Which of the point defects in crystals that contain cadmium has the wanted change in volume per atom

Which of 10 point defects in crystals that contain cadmium has a change in volume per atom of -3.49 %, within 0.20 %? The change in volume per atom is calculated for one candidate at a time with PBEsol in VASP.

Earlier calculations give the distance to the site's neighbours of each candidate. They are listed below.

```
candidate   crystal structure                      defect  mean distance to neighbours (Å)
ZnCd2Se2S                  Cm                    16.7% Cu                           2.3881
Cd3HgTe4                P-43m  Cl-doped, cell of 32 atoms                           2.9472
CdAs2                  I4_122                    6.25% Se                           2.6671
MgZnCd2Se4                R3m                      25% As                           2.6518
CdCO               I2_12_12_1   N-doped, cell of 24 atoms                           1.5139
CdHgTeS                   R3m   N-doped, cell of 28 atoms                           2.1908
CdZnS2                   P3m1  Mn-doped, cell of 32 atoms                           2.3942
Cd3TeSe2                 P3m1  Sb-doped, cell of 24 atoms                           2.7495
ZnCdTe2                  P3m1  Al-doped, cell of 32 atoms                           2.6682
CdPb3Se4                 R-3m  In-doped, cell of 32 atoms                           2.9372
```

Earlier data on point defects in crystals that contain cadmium link the distance to the site's neighbours to the change in volume per atom. A larger distance to the site's neighbours there mostly means a larger change in volume per atom. This directs the search.

1. The first run is for CdAs2 with 6.25% Se. Its change in volume per atom is 0.86 %.
2. Too high. N-doped CdCO is chosen next for its smaller distance to the site's neighbours of 1.5139 Å. The result is -3.56 %.

This crystal is the one sought. The search ends.